The biaxial strain in the (001) plane is adjusted until the band gap of Cd3TeO6 (P2_1/c) lies within 0.010 eV of 0.521 eV. Each run uses RPBE as implemented in GPAW. The geometries used here come from an earlier relaxation with PBEsol. Only the settings -1, 0, +1 and +2 % are accessible in the calculations.

At 0 %, the result is 0.689 eV. Since the value is too high and one run gives no direction, the next run is at +1 %. It yields 0.601 eV. A straight line through the last two runs reaches the target at about +1.9 %. The nearest available setting is +2 %, which gives 0.516 eV. This value is within the tolerance. The search ends after three runs.